**A screen of films that contain indium for a chosen band gap**

We have 8 films that contain indium. We want one whose band gap is 0.80 eV, give or take 0.07 eV. The band gap comes from PBE calculations in VASP 6.6.1, one crystal after another. The table lists the mean nearest-neighbour distance for each candidate. These values come from earlier calculations.

```
candidate           crystal structure                    film  mean nearest-neighbour distance (Å)
GaInAsP(100)                   Pmn2_1                   6.2 Å                                2.441
AlInCu2O4(11-20)                P-3m1                   6.2 Å                                1.871
InSb2(001)                          –  7 Å, Sb at the surface                                3.336
AlGa2In2As5(11-20)                R3m                   4.2 Å                                2.489
InSb(010)                        Pmmn                   6.0 Å                                3.109
InP(10-10)                   wurtzite                  14.5 Å                                2.546
In3SbAsN(11-20)                  P3m1                   4.2 Å                                2.408
AlInS3(10-10)                     R-3                   5.5 Å                                2.273
```

In films that contain indium, mean nearest-neighbour distance and band gap mostly move in opposite directions: a larger mean nearest-neighbour distance goes with a smaller band gap. Earlier results show this, and we use it here.

1. First candidate: AlGa2In2As5(11-20). Result: 1.63 eV.
2. Since the result is too high, we choose a crystal with a larger mean nearest-neighbour distance. This is InSb(010), at 3.109 Å. Its result is 0.00 eV.
3. Since the result is too low, we choose a crystal with a smaller mean nearest-neighbour distance. This is InP(10-10), at 2.546 Å. Its result is 0.85 eV.

So this is the crystal we were looking for.